### Search over biaxial strain in the (0001) plane for the Debye temperature of Si (P6_3/mmc)

Search over biaxial strain in the (0001) plane for Si (P6_3/mmc). Target Debye temperature: 614 K ± 1 K. Method PBEsol, program Quantum ESPRESSO 7.5. Runs are possible only at 0, +1, +2 and +3 %.

The first calculation, at 0 %, returns 621 K.

Starting at an end of the range gave a value that was too high. That leaves settings on one side only. The next run uses +2 % and gives 615 K. The target is met within tolerance after two runs. No further runs.